For TaNbV2O10 (Pm), we look for the strain along [010] under uniaxial stress that gives an effective electron mass of 2.267 mₑ (within 0.020 mₑ). Calculations with revPBE in SIESTA 5.4.2 will tell us. A note on structures. These were relaxed with PBE before the calculations here. Runs are possible at -2, -1, 0, +1 and +2 %, and at no other setting.

We begin with a run at +2 %. It returns 2.406 mₑ. We started at the extreme setting. The value was too high. So we can only move in one direction, and 0 % comes next. It gives 2.146 mₑ. A linear estimate from the last two runs puts the target near +0.9 %. We take the closest setting we have, +1 %. The result is 2.273 mₑ. This is close enough to the target of 2.267 mₑ. We stop here.